Search for a target net spin moment per atom among films with (110) faces that contain nickel

Which of 11 films with (110) faces that contain nickel has a net spin moment per atom of 0.76 μB, within 0.07 μB? Candidates are calculated one at a time with PBE in SIESTA. All structures used here had previously been relaxed with PBEsol.

The table below lists the density of states near the Fermi level of each candidate, taken from earlier calculations.

| candidate | crystal structure | film | DOS within 0.2 eV of the Fermi level (states/eV per atom) |
|---|---|---|---|
| Ni(110) | fcc | 3.7 Å | 1.797 |
| NiAuPd2(110) | – | 8 Å, Au at the surface | 1.347 |
| Mn2NiPd(110) | – | 8 Å, Mn at the surface | 0.545 |
| Fe2CoNi(110) | P4/mmm | 8.1 Å | 0.726 |
| FeNi(110) | P4/mmm | 6.9 Å | 1.174 |
| Fe2NiSi(110) | F-43m | 5.9 Å | 0.740 |
| FeCoNi(110) | I4mm | 8.7 Å | 1.090 |
| CoNiPd2(110) | – | 8 Å, Co at the surface | 1.622 |
| Mn2CoNi(110) | P4/mmm | 6.1 Å | 1.075 |
| NiCuPd2(110) | – | 8 Å, Cu at the surface | 1.383 |
| Ni6AuPd(110) | – | 8 Å, Au at the surface | 1.622 |

For films with (110) faces that contain nickel, earlier results indicate that the net spin moment per atom is mostly smaller when the density of states near the Fermi level is higher. This rule guided the next choice. The first candidate is Fe2NiSi(110), with a net spin moment per atom of 1.21 μB. Because the result is too high, Mn2CoNi(110) is calculated next, as its density of states near the Fermi level of 1.075 states/eV per atom is higher. It gives 2.09 μB. The rule of thumb fails for Mn2CoNi(110), whose result is further from the target. So the density of states near the Fermi level is not the only relevant quantity. Because the result is too high, Ni(110) is calculated next, as its density of states near the Fermi level of 1.797 states/eV per atom is higher. It gives 0.75 μB. This is the crystal being searched for, and the search ends after three runs.